For SnO2 (rutile), I searched for the biaxial strain in the (110) plane that sets its minimum direct gap to 2.980 eV, within 0.040 eV, using HSEsol in VASP 6.6.1. The geometries were relaxed beforehand, using r2SCAN. I could only run the calculations at -2, -1, 0, +1 and +2 %, so the answer has to come from those settings.

I began with 0 %, which gives 2.760 eV.

Too low, but a single run does not show which way the value moves. A second run at −1 % gives 2.976 eV. This is within the tolerance, so the search is over.